Suppose we need a crystal with a minimum direct gap of 2.015 eV, within 0.090 eV, and we have 15 crystals that contain germanium to choose from. The minimum direct gap is calculated with PBEsol+D3 in GPAW, one candidate at a time. For these calculations we started from crystal structures that had been relaxed with PBEsol. We already know the mean atomic mass for all candidates, and it is listed below.

| candidate | mean atomic mass (u) |
|---|---|
| Ge2SiN4 (P2_1/m) | 32.8 |
| MgGeN2 (R-3m) | 31.2 |
| SiGe5N8 (R-3m) | 35.9 |
| MgGeAs2 (Pna2_1) | 61.7 |
| SiGeO4 (P2_12_12) | 27.5 |
| Si3GeO8 (Immm) | 23.7 |
| SiGeO4 (P-42_1m) | 27.5 |
| In2Ge2O7 (C2/m) | 44.3 |
| Si2GeN4 (Imma) | 26.4 |
| Mg2GeO4 (P-3m1) | 26.5 |
| SiGeO4 (P2_1) | 27.5 |
| Si2GeSnO8 (Immm) | 31.3 |
| Si2GeO6 (C222) | 25.0 |
| SiGeO4 (Cmmm) | 27.5 |
| Na2ZnGeO4 (C222_1) | 31.0 |

We can let earlier results guide the search. Among crystals that contain germanium, those with a higher mean atomic mass have mostly shown a smaller minimum direct gap.

The first candidate is Si3GeO8, and the calculation gives a minimum direct gap of 3.622 eV. The result is too high. Following our rule, we turn to SiGe5N8, which has a higher mean atomic mass of 35.9 u, and obtain 2.127 eV. To bring the value down toward the target, we pick a crystal with a higher mean atomic mass, namely In2Ge2O7 with 44.3 u. It yields 2.004 eV. In2Ge2O7 meets the target with 2.004 eV, so the search ends after three runs.